PBE calculations in CP2K 2026.2 are run one candidate at a time to find which of 10 crystals of space group P3m1 has an effective hole mass of 0.317 mₑ, within 0.040 mₑ. PBEsol was used beforehand to relax the crystal structures. For the candidates, earlier calculations provide the minimum direct gap listed here.

\begin{tabular}{lr}
\hline
candidate & minimum direct gap (eV) \\
\hline
LaLu3O6 & 4.156 \\
Mg8SeS7 & 2.624 \\
ZrSi2SnO8 & 3.103 \\
YScO3 & 4.078 \\
AlGaInP3 & 1.129 \\
Sc4AlGaAs6 & 0.875 \\
ZnCd2SeS2 & 0.711 \\
LaY3O6 & 4.373 \\
Zn5HgS6 & 1.000 \\
MgZn4O5 & 0.971 \\
\hline
\end{tabular}

In earlier results for crystals of space group P3m1, crystals with a larger minimum direct gap mostly show a larger effective hole mass, and the candidates are chosen accordingly.

1. The first candidate is Zn5HgS6, with an effective hole mass of 0.521 mₑ.
2. Since the result is too high, ZnCd2SeS2 is chosen for its smaller minimum direct gap (0.711 eV). It gives 0.320 mₑ.

The search is complete, since this crystal's result is within the tolerance.